A target longitudinal speed of sound and where to find it among crystals that contain nickel

Which of these 12 crystals that contain nickel has a longitudinal speed of sound of 4.383 km/s, within 0.080 km/s? The longitudinal speed of sound is calculated for one candidate at a time with SevenNet-l3i5 in SevenNet.

The candidates and their known mean atomic mass are as follows.

```
candidate            mean atomic mass (u)
Ni3PtSi3Ge (Pm)                        66
Cr6FeNi (Pm-3)                         53
NiPdPt2 (Pmmm)                        139
V6NiSi (Pm-3)                          49
HfVNiPt5Si8 (Pm)                       93
Ta2Al3Ni (P6_3/mmc)                    84
Fe3NiO4 (Pm-3m)                        36
Ni3Pd3Si2Ge (P-6)                      69
Ni4Pt2Si3 (Amm2)                       79
Ni2Pd2Si3Ge (Pm)                       61
InNi3Sn2 (P6/mmm)                      88
CoNi4Ru3 (P2/m)                        75
```

Among crystals that contain nickel, a higher mean atomic mass has mostly gone with a lower longitudinal speed of sound in earlier results. That guides the choice here.

The search opens with Ta2Al3Ni, whose longitudinal speed of sound is 5.238 km/s.

The last result sits above the target. Next comes HfVNiPt5Si8, with its higher mean atomic mass of 93 u, and it gives 4.537 km/s.

Since the result is too high, we turn to NiPdPt2, which has a higher mean atomic mass (139 u). It gives 4.330 km/s.

Found it after three runs. The search ends.